Here the task is to pick, out of 8 crystals of space group P-4m2, one whose net spin moment per atom is 0.80 μB, within 0.03 μB. Each candidate is run separately with PBE in GPAW 26.7.0. From earlier calculations, the mean nearest-neighbour distance of each candidate is already known:

| candidate | mean nearest-neighbour distance (Å) |
|---|---|
| RbScFeN2 | 2.2879 |
| Fe2CuAuBi2 | 2.7308 |
| Li2VTe2 | 2.7640 |
| MnFeNi4Pt2 | 2.5978 |
| Li2VSe2 | 2.5635 |
| Zr2HfVS8 | 2.5238 |
| MnHgTe2 | 2.7703 |
| Li2VS2 | 2.4351 |

For crystals of space group P-4m2, earlier results suggest that a larger mean nearest-neighbour distance usually comes with a larger net spin moment per atom, so the choice follows that trend.

For Zr2HfVS8, the first candidate, the calculation gives 0.08 μB.

With the last result too low, MnHgTe2 follows (mean nearest-neighbour distance 2.7703 Å, which is larger), and it gives 1.24 μB.

A straight line through the last two results puts the target at a mean nearest-neighbour distance of about 2.6768 Å. Of those left, Fe2CuAuBi2 comes nearest (2.7308 Å), and it gives 0.81 μB.

It falls within the tolerance, so the crystal has been found.